Setting the change in volume per atom of Ti2ZnSn (Pmmm) by variation of pressure

The aim was to find the pressure at which the change in volume per atom of Ti2ZnSn (Pmmm) reached -4.34 %, within 0.20 %. This was determined by calculations with r2SCAN+rVV10 in the unnamed plane-wave code. No settings other than 1.5, 3, 4.5 and 6 GPa could be used for the runs.

The initial setting was 4.5 GPa, for which -3.46 % was obtained. Being too high, the result called for a second run, since one run alone did not indicate the direction. At 1.5 GPa, the value was -1.23 %. A linear estimate put the target at approximately 5.7 GPa. The closest setting that could be used was 6 GPa, where the result was -4.48 %. As this was within the tolerance, the search stopped at that point.